Search over biaxial strain in the (001) plane for Cu2SnS3 (Cc): the density should come to 4.98 g/cm³ within 0.01 g/cm³. Calculations: LDA, CP2K 2026.2. Runs are limited to -2, -1, 0, +1 and +2 %.

Run 1 at +2 % yields 4.86 g/cm³. So far the result is too low. Because stretching a crystal usually lowers its density, the search moves to +1 %. The result there is 4.92 g/cm³. The last two points put the target near 0.0 % on a straight line. Run at 0 %, the nearest available, gives 4.98 g/cm³. This meets the target within the tolerance, and no further runs are needed.